**Search among crystals of two elements for a given density of states near the Fermi level**

The question is which of 12 crystals of two elements reaches a density of states near the Fermi level of 1.212 states/eV per atom, with a tolerance of 0.040 states/eV per atom. Candidates are calculated individually with revTPSS in VASP. Geometries come from a prior relaxation with LDA.

For each candidate, the mean atomic mass is available in advance:

\begin{tabular}{lrr}
\hline
candidate & structure & mean atomic mass (u) \\
\hline
AlNi2 & P-3m1 & 48.12 \\
NiRu & R-3m & 79.88 \\
TiW & Cmmm & 115.85 \\
MoAs & NiAs type & 85.44 \\
TiRe & Cmmm & 117.04 \\
MoP & NiAs type & 63.46 \\
NiPt & R-3m & 126.89 \\
TiTa & Cmmm & 114.41 \\
NiPd & R-3m & 82.56 \\
LiAg2 & P2/m & 74.23 \\
MoN & NiAs type & 54.98 \\
MoC & NiAs type & 53.98 \\
\hline
\end{tabular}

Among crystals of two elements, a higher mean atomic mass has mostly gone with a higher density of states near the Fermi level in earlier results. The choice of candidates follows this trend.

For the first candidate, NiPd, the density of states near the Fermi level comes out as 1.308 states/eV per atom.

To bring the value down, LiAg2 is calculated next, with a lower mean atomic mass of 74.23 u. It yields 0.247 states/eV per atom.

Joining the two most recent results by a straight line indicates a mean atomic mass of about 81.81 u. Among those left, NiRu (79.88 u) lies nearest and gives 1.205 states/eV per atom.

The value falls inside the tolerance. This is the crystal the search was for.